The question here is which of 10 films that contain copper has a work function of 4.656 eV, within 0.040 eV. The work function is calculated with PBEsol in VASP, one candidate at a time.

The table below lists the mean nearest-neighbour distance of each candidate, taken from earlier calculations.

```
candidate         crystal structure    film  mean nearest-neighbour distance (Å)
CuAuSn2(001)                   Pnnm   8.6 Å                               2.6627
Cu2AuSn(001)                   Cmcm   6.6 Å                               2.6782
Al4Cu(110)                     Immm   9.0 Å                               2.6777
AlCuAg2(11-20)                 P3m1   8.5 Å                               2.5463
Zn3Ni2Cu(110)                P4/mmm   7.6 Å                               2.4526
LaCu2Ge2(100)                I4/mmm   4.2 Å                               2.5240
Ga2CuSiN4(11-20)              P-6m2   6.4 Å                               1.8351
NiCu2Ag(110)                   P4mm   5.7 Å                               2.4454
Cu2As(100)                   P4/nmm   9.4 Å                               2.4148
Cu2Ag(10-10)                  P-3m1  11.7 Å                               2.5067
```

The choice is guided by what earlier results show for films that contain copper: where the mean nearest-neighbour distance is larger, the work function is mostly smaller.

1. For the first candidate, LaCu2Ge2(100), the work function comes out as 3.957 eV.
2. Since the value falls short of the target, Ga2CuSiN4(11-20) was taken next because of its smaller mean nearest-neighbour distance of 1.8351 Å. The result is 5.342 eV.
3. The value is too high, which points to a larger mean nearest-neighbour distance. The next choice, Cu2As(100) at 2.4148 Å, yields 4.893 eV.
4. Since the result exceeds the target, the next choice is Cu2Ag(10-10), whose mean nearest-neighbour distance of 2.5067 Å is larger. It yields 4.598 eV.
5. A linear estimate from the last two results points to a mean nearest-neighbour distance of about 2.4886 Å. The closest candidate left is Zn3Ni2Cu(110), at 2.4526 Å. It gives 4.651 eV.

This crystal is the one the search was for. It took five runs to find it.